We want to find, among 11 point defects in crystals that contain indium, one with a change in volume per atom of 2.1 % give or take 0.3 %. Each candidate is calculated in turn using GPAW 26.7.0 with WC. Earlier calculations give the distance to the site's neighbours of all candidates, collected in the following table.

```
candidate	crystal structure	defect	mean distance to neighbours (Å)
InP	rock salt	25% Fe	2.682
LuInAu2	Heusler	25% Al	2.844
Ga3InN4	P3m1	6.25% O	2.065
In3Pd2	P-3m1	11.1% Pb	2.819
Ga2InAs2P	P3m1	25% Se	2.680
In2CdO4	spinel	25% Ga	2.052
InAs	R-3m	25% Sn, +0.8% biaxial strain in the (111) plane	2.839
Ga3In3As5P	Pmm2	Cd-doped, cell of 24 atoms	2.557
GaInSb2	P3m1	25% Se	2.645
AlInAs2	P-3m1	25% Sn	3.077
InSb	I-4m2	25% Pb, +1.5% biaxial strain in the (001) plane	2.967
```

Previous results for point defects in crystals that contain indium show change in volume per atom mostly increasing with distance to the site's neighbours, so the candidates are chosen with that in mind. First up is In2CdO4 with 25% Ga. The calculation gives a change in volume per atom of -4.3 %. Since we fell short, the next choice is Ga2InAs2P with 25% Se, with a larger distance to the site's neighbours of 2.680 Å. Its result is 2.3 %. That matches 2.1 % within the tolerance, so this crystal is the one, found after two runs.